**Band gap search among crystals that contain scandium**

Candidates: 11 crystals that contain scandium. Target band gap 1.92 eV ± 0.08 eV. One calculation per candidate, PBE, PySCF. Crystal structures were relaxed with PBEsol before these calculations.

Candidates with their known mean atomic mass:

```
candidate         structure  mean atomic mass (u)
Sc2O3                P6/mmm                 27.58
ScBiO3     cubic perovskite                 60.39
Sc2GeTe4               Cmme                 96.13
ScBN2                  P3m1                 20.95
Sc2SiGe                Amm2                 47.66
ScZnGaC2              P-4m2                 40.82
ScPtSb         half-Heusler                120.60
ScNi4N5              P4/mmm                 34.98
Sc2O3                 P-3m1                 27.58
Sc2O3                 P-4m2                 27.58
ScNi              CsCl type                 51.82
```

Guide for the search: in earlier results for crystals that contain scandium, band gap mostly falls as mean atomic mass rises, a higher mean atomic mass going with a smaller band gap. First candidate: ScNi. Band gap: 0.00 eV. To bring the result up, ScBN2 is calculated next, with a lower mean atomic mass of 20.95 u. It gives 1.98 eV. Accepted as the crystal looked for. Total: two runs.